# Protocol: selecting one of the crystals of three elements by its formation energy

The question is which of 13 crystals of three elements has a formation energy of -2.315 eV/atom, within 0.090 eV/atom. I calculate the formation energy for one candidate at a time with r2SCAN in the unnamed code.

Known beforehand is the mean atomic mass of each candidate, as listed here:

```
candidate,structure,mean atomic mass (u)
CoNi3Si8,Imma,38.3
ZnGeO3,R3c,37.2
W4Si3Ge5,Imm2,98.6
LaAl3Au,I4mm,83.4
TiSiO4,P2,23.3
SiSn2C,P2_1/m,69.4
TiTaNb2,P4mm,103.7
In3Cu5O4,C2/m,60.5
Zr2RuB,P6_3/mmc,73.6
BaHfH6,R-3m,40.2
SnSiO4,P-42_1m,35.1
Mo2GeC,P-6m2,69.1
W2MoS9,Cmmm,62.7
```

For crystals of three elements, earlier results show the mean atomic mass and the formation energy mostly rising together: a higher mean atomic mass, a higher formation energy. I choose the candidates with this in mind.

I begin with W4Si3Ge5 and obtain a formation energy of -0.012 eV/atom. With the result above the target, I go to a lower mean atomic mass and calculate BaHfH6 (40.2 u). It gives -0.241 eV/atom. The last value is too high. I continue with TiSiO4, whose mean atomic mass of 23.3 u is lower, and get -3.073 eV/atom. The linear estimate points to a mean atomic mass of about 27.8 u. I take SnSiO4, whose mean atomic mass of 35.1 u is nearest among the remaining ones, and get -2.257 eV/atom. This crystal is the one I was looking for, so the search ends here.